**Exercise: screening films with (100) faces by band gap**

Problem: among 14 films with (100) faces, find one with a band gap within 0.08 eV of 1.77 eV. Method: HSE06, in the unnamed code, calculating one candidate after another. From earlier calculations we already know the mean nearest-neighbour distance of every candidate. These values are collected in the following table.

```
candidate         crystal structure    film  mean nearest-neighbour distance (Å)
MgZn2Hg2Te5(100)              I-4m2   6.7 Å                                2.698
Ba2ZrO4(100)                 I4/mmm   8.3 Å                                2.216
Cd3Hg2SeS4(100)               I-4m2   8.3 Å                                2.499
Zn2GaNO2(100)                Cmc2_1   9.6 Å                                1.911
ZnP2(100)                    Pna2_1  13.8 Å                                2.234
Sr3SiO(100)                    Pnma  14.1 Å                                2.639
Zn2GeSnAs4(100)                 I-4  14.4 Å                                2.456
Zn4BeTe2Se3(100)               Imm2   8.1 Å                                2.411
CdHgS2(100)                  Pna2_1  14.3 Å                                2.499
LaZnPO(100)                  P4/nmm  10.0 Å                                2.349
SrCu2SiS4(100)                I-42m  15.3 Å                                2.284
Zn4CdTeSe4(100)                Imm2   8.2 Å                                2.461
Ag3PSe4(100)                 Pmn2_1  15.7 Å                                2.367
Sr2MgSb2(100)                Cmc2_1   4.7 Å                                2.947
```

Among films with (100) faces, a larger mean nearest-neighbour distance mostly goes with a smaller band gap, according to earlier results. This helps us choose the next candidate. Our first choice is SrCu2SiS4(100), which gives 2.53 eV. The result is above the target. The next candidate should have a larger mean nearest-neighbour distance, so we take Cd3Hg2SeS4(100) (2.499 Å) and obtain 1.78 eV. This crystal meets the requirement, and we stop here after two runs.